Our goal here: a maximum zone-centre phonon frequency without LO shift of 192.06 cm⁻¹ for GaCuTe2 (I-42d), within 0.50 cm⁻¹, by choosing the right biaxial strain in the (001) plane. All runs are done with PBE in the unnamed plane-wave code. The available settings are -1.6, -0.8, 0, +0.8 and +1.6 %. Nothing in between can be computed.

At +1.6 %, our first calculation gives 190.60 cm⁻¹. The first run, at the outermost setting, gave a value that is too low. With that, the search can only move in one direction. Next comes 0 %, with a result of 193.91 cm⁻¹. From the last two runs, a linear estimate puts the target at roughly +0.89 %. We run at +0.8 %, as close as we can get, and obtain 192.16 cm⁻¹. This is within the tolerance of the target, so the search stops here.

Below is the full list of runs, kept in the order in which they were made.

\begin{tabular}{lr}
\hline
strain (\%) & max. phonon at Γ, no LO shift (cm⁻¹) \\
\hline
1.6 & 190.60 \\
0 & 193.91 \\
0.8 & 192.16 \\
\hline
\end{tabular}